The mean nearest-neighbour distance of Fe2Ni (I4/mmm) as a function of biaxial strain in the (001) plane

For Fe2Ni (I4/mmm), the task is to locate the biaxial strain in the (001) plane that gives a mean nearest-neighbour distance of 2.5210 Å, with a tolerance of 0.0030 Å. The runs are done with PBE in VASP. The calculations can only be run at the following settings: -2, -1, 0, +1 and +2 %.

Our first run is at 0 %. It gives 2.4888 Å.

As stretching a crystal usually moves its atoms apart, and the present value is too low, the search moves towards +2 %. With this setting we obtain 2.5202 Å. With 2.5202 Å at +2 %, the target of 2.5210 Å is met, and the search ends after two runs.